Adjusting the lattice parameter b of Zn4Te2SeS (Amm2) by share of Zn replaced by Cu

The question for Zn4Te2SeS (Amm2) is at which share of Zn replaced by Cu its lattice parameter b reaches 8.33 Å, within 0.02 Å. We answer it with PBE calculations in GPAW. Runs exist for 0, 6.25, 12.5 and 25 % and for no other settings, so the question has to be answered on this grid.

We start at 25 % and obtain 8.01 Å. Since the first run, made at the end of the range, gave a value that was too low, every setting that could raise it lies on the same side. We take 12.5 % next and find 8.18 Å.

The linear estimate from the last two runs is about 1.5 %. The nearest available setting is 0 %, and there the value is 8.33 Å. The search ends here after three runs. At 0 % the value is 8.33 Å, which meets the target.

All of the runs discussed so far are collected in the following table in the order they were carried out.

| share replaced (%) | b (Å) |
|---|---|
| 25 | 8.01 |
| 12.5 | 8.18 |
| 0 | 8.33 |